This entry documents a search for the pressure at which PtSn (NiAs type) attains a bulk modulus of 157 GPa (tolerance 2 GPa), using PBEsol in VASP 6.6.1. The search is restricted to the computed settings, namely 0, 2, 4 and 6 GPa.

The run at 6 GPa, the first of the series, gives 178 GPa. The search began at the end of the range of settings. That result exceeded the target, which leaves settings in only one direction. Accordingly, 4 GPa followed, with a result of 168 GPa. A straight line through the last two runs reaches the target at about 1.8 GPa. The nearest available setting is 2 GPa, which gives 158 GPa. The search therefore ends, having required three runs in total.